Target: a bulk modulus of 150.27 GPa, within 6.00 GPa, among 14 crystals that contain oxygen. Candidates are computed in turn with PBE in the unnamed code. From earlier calculations, the candidates have the following formation energies:

```
candidate,structure,formation energy (eV/atom)
Zr4Te3SO4,R3,-2.0694
Li4Ag4SO3,Imm2,-0.9024
Ge3PbO8,Cmmm,-1.3112
MgHfAl2O6,P4/mmm,-2.6098
HfSe2O6,P2_1/c,-1.6831
ZnCdO2,P-6m2,-1.0707
ZrHfTiGeO8,I-4,-2.8797
WMoPb2O8,I-4,-1.8919
Ba2SrTi3O9,P-3m1,-3.1039
ScAlGa6O12,P1,-2.1326
SrSn2PbO6,P4/mmm,-1.7347
HfO2,I4_1/amd,-3.4649
Sr2TiNbO6,P4/mmm,-3.0001
InAu3O2,Pmma,-0.0998
```

Earlier results for crystals that contain oxygen show that a higher formation energy mostly goes with a lower bulk modulus, which guides the choice.

First up is Sr2TiNbO6, at 170.78 GPa. The result is too high. Next comes MgHfAl2O6, whose formation energy is higher (-2.6098 eV/atom). It gives 199.49 GPa. Against the rule of thumb, MgHfAl2O6 lands further from the target. The formation energy alone does not decide the result, and the search continues. To come down, the next choice is SrSn2PbO6, whose formation energy of -1.7347 eV/atom is higher. It gives 144.09 GPa. From the last two results, a straight line points to a formation energy near -1.8323 eV/atom. WMoPb2O8 is nearest among those left, with -1.8919 eV/atom, and gives 65.20 GPa. Moving away from the target, WMoPb2O8 shows that formation energy is not the only factor. The search goes on. To go up, the next choice is ScAlGa6O12, whose formation energy of -2.1326 eV/atom is lower. It gives 149.41 GPa. With 149.41 GPa, ScAlGa6O12 meets the target of 150.27 GPa after five runs.